**Searching among crystals of space group Pmmm that contain oxygen for a chosen density**

Here we search among 13 crystals of space group Pmmm that contain oxygen for a crystal with a density of 3.1 g/cm³, give or take 0.3 g/cm³. Each candidate is calculated separately with PBE in VASP. We already know the mean atomic mass for all candidates, and it is listed below.

```
candidate  mean atomic mass (u)
Si2O                       24.1
Mg2BeSeO2                  28.1
Ta2O5                      63.1
MgCd2SO2                   52.2
SnBiO2                     89.9
Ho2O                      115.3
Si4O                       25.7
Ta4O                      148.0
TlO2                       78.8
InSbO2                     67.1
NaTaO2                     59.0
TaNbO                      96.6
MnO                        35.5
```

Earlier results for crystals of space group Pmmm that contain oxygen show that those with a higher mean atomic mass mostly have a higher density as well, and we can use this to guide our choice. We begin with TlO2, whose density comes out as 5.7 g/cm³. The result is too high. Following our rule, we turn to MgCd2SO2, which has a lower mean atomic mass of 52.2 u, and obtain 5.2 g/cm³. Since the result is too high, the next candidate should have a lower mean atomic mass. Mg2BeSeO2, at 28.1 u, gives 3.1 g/cm³. This crystal therefore meets the target of 3.1 g/cm³ within the tolerance, and the search stops after three runs.